Band gap of crystals that contain caesium: locating a target value

Among 14 crystals that contain caesium, we look for one with a band gap of 3.50 eV, to within 0.10 eV. Candidates are calculated one after another with HSE06@PBE in GPAW. The crystal structures had been relaxed with PBE beforehand.

For each candidate, the mean atomic mass is already available:

```
candidate	structure	mean atomic mass (u)
CsSnPbI5	Fmmm	136.7
CsRbSn4Br5Cl5	P1	79.4
Cs2Se	Pnma	114.9
CsAu2Br3	Cmcm	127.8
CsHgF3	cubic perovskite	78.1
Cs2RbYCl6	Fm-3m	65.3
CsPbBr3	I4/mcm	116.0
CsGeI2Br	Fmmm	107.8
CsNa2BO3	Pmmn	34.0
CsAlH4	I-4m2	27.3
Cs4NbBiI12	R-3m	130.9
Cs2O	P6_3/mmc	93.9
CsBaI2Cl	P4/mmm	111.9
Cs2SrPbCl6	P4/mmm	77.3
```

The choice is guided by earlier results for crystals that contain caesium: in these, a higher mean atomic mass mostly comes with a smaller band gap. For CsNa2BO3, the first candidate, the calculated band gap is 4.98 eV. To lower the result, Cs2RbYCl6 is taken next, with a higher mean atomic mass of 65.3 u. It gives 6.23 eV. The result for Cs2RbYCl6 moved away from the target, against the rule of thumb. The mean atomic mass is therefore not all that counts. The search continues. To lower the result, CsAu2Br3 is taken next, with a higher mean atomic mass of 127.8 u. It gives 2.31 eV. The linear estimate from the last two results is a mean atomic mass of about 108.8 u. The closest remaining candidate is CsGeI2Br, at 107.8 u, which gives 2.01 eV. CsGeI2Br breaks the rule of thumb: its result is further from the target. Other factors than the mean atomic mass matter here. The search continues. Since the value is below the target, we move to a lower mean atomic mass and take Cs2SrPbCl6, whose mean atomic mass is 77.3 u. The result is 3.48 eV. This is the crystal that was looked for. The search took five runs.